**Dependence of the density of Ti4CN3 (Cmmm) on the biaxial strain in the (001) plane**

For Ti4CN3 (Cmmm), the biaxial strain in the (001) plane is varied until the calculated density equals 5.559 g/cm³ within 0.010 g/cm³. All runs use GFN1-xTB in tblite 0.8.0. Calculations are available only at the settings -2, -1, 0, +1 and +2 %.

The search begins at 0 %, where the result is 5.442 g/cm³.

At this stage the value was too low. It is known that stretching a crystal usually lowers its density. The search therefore turned to -2 %, and the result was 5.565 g/cm³.

The result falls within the tolerance, which ends the search after two runs.

Between the runs, an interpolated estimate gives about -1.90 % as the setting for exactly 5.559 g/cm³.